Control of the in-plane stress of Co2RhRu (P3m1) by biaxial strain in the (0001) plane

PET-OMat-S calculations with UPET 0.3.1 locate the biaxial strain in the (0001) plane giving Co2RhRu (P3m1) an in-plane stress of 2.7 GPa (tolerance 0.7 GPa). The accessible settings are restricted to -1.5, -0.75, +0.75 and +1.5 %.

The run at -0.75 % returns -3.6 GPa.

The value is too low. Since more stretching needs more tensile stress, the next setting is +0.75 %, which gives 3.2 GPa. With this result within tolerance, the search for 2.7 GPa ends.